Progress on matching a set electron affinity among films that contain lead

We have been working through 9 films that contain lead to find one with an electron affinity of 4.07 eV, within 0.02 eV, by calculating the electron affinity of each candidate in turn with PBEsol in VASP 6.6.1. The band gap of each candidate is known from earlier calculations and is listed in the table below.

```
candidate,crystal structure,film,band gap (eV)
SnPb2TeSe2(100),Immm,8.7 Å,0.27
Pb5TeSeS3(11-20),R3m,6.4 Å,0.56
Sn2PbO3(010),P2_1/m,7.9 Å,0.94
Pb3SeS2(001),Immm,12.7 Å,0.90
SrMg4PbC2O2(11-20),–,"8 Å, Pb at the surface",0.51
SnPb4Se5(11-20),R-3m,8.6 Å,0.78
PbHCl(11-20),P6_3/mmc,3.9 Å,1.08
GePb2C(11-20),R3m,4.0 Å,0.47
SnPb4TeSe4(11-20),R3m,6.5 Å,0.41
```

The selection was guided by the trend seen earlier for films that contain lead, in which a larger band gap mostly comes with a smaller electron affinity. For Pb5TeSeS3(11-20), the first candidate, the electron affinity turned out to be 3.99 eV. The result was too low. We therefore chose a candidate with a smaller band gap, GePb2C(11-20) with 0.47 eV, and obtained 4.00 eV. Since the value lay below the target, the next candidate was SnPb4TeSe4(11-20), which has a smaller band gap of 0.41 eV, and its calculation returned 4.07 eV. The target of 4.07 eV is therefore met by SnPb4TeSe4(11-20), with a value of 4.07 eV, and three runs were needed to find it.